The question is at what strain along [001] under uniaxial stress the maximum zone-centre phonon frequency without LO shift of ZrH2 (I4/mmm) reaches 1337.23 cm⁻¹, to within 1.00 cm⁻¹. It is answered by calculations with r2SCAN in the unnamed plane-wave code. Runs can only be done at -3.6, -2.4, -1.2 and 0 %. Nothing in between is available.

A first calculation at 0 % comes out at 1328.87 cm⁻¹. As the opening run used the end-most setting and the result was too low, the search can only go one way from here. -1.2 % gave 1337.64 cm⁻¹. That is near enough to 1337.23 cm⁻¹. Search finished after two runs.